Our question concerns PbO (single layer): for which biaxial strain in its plane is its ionisation energy equal to 4.72 eV, within a tolerance of 0.01 eV? We answer it by calculation, using GPAW with PBE. In the present case, a calculation can be run at -2, -1, 0, +1 and +2 % only.

A first calculation is made at 0 %. The result is 4.59 eV. This is too low. Since a single run does not tell us in which direction to go, we make a second run at -1 %, which gives 4.65 eV. Assuming a straight line through the two most recent points, we expect the target at about -2.2 %. The run at -2 %, the nearest available setting, gives 4.72 eV. This lies within the tolerance, and we stop the search at this point.